This search covers 12 crystals that contain cadmium and looks for a band gap of 1.92 eV within 0.04 eV, using HSE06 as implemented in VASP for one candidate after another. The crystal structures were relaxed beforehand with PBEsol, not with the method used for these values. The candidates and their known mean atomic mass are listed in the table below.

```
candidate	structure	mean atomic mass (u)
ZnCd3Se2S2	Cm	78.1
Cd2SeS	Pmc2_1	84.0
Zn2CdHgTe2Se2	Pmm2	107.1
Cd2HgTe2Se	I-4m2	126.6
Zn2CdTeS2	P3m1	72.5
ZnCdHgTe3	P1	126.9
Zn3CdSe4O12	P-1	40.8
BeCd4Te5	R3m	109.7
CdO	wurtzite	64.2
Cd2HgSe3	I-4m2	110.4
ZnCd3Te2Se2	Pm	102.0
MgZnCd2O4	P-4m2	47.3
```

A useful guide for crystals that contain cadmium: in earlier results, a higher mean atomic mass mostly came with a smaller band gap. We choose candidates with this in mind.

1. The first candidate is CdO. Its band gap comes out as 1.12 eV.
2. Since we fell short, we look for a lower mean atomic mass. Zn3CdSe4O12, at 40.8 u, gives 5.00 eV.
3. That is too high, so next we take a crystal with a higher mean atomic mass: MgZnCd2O4, whose mean atomic mass is 47.3 u. It gives 1.91 eV.

That is close enough to 1.92 eV, and this crystal is the one we were after.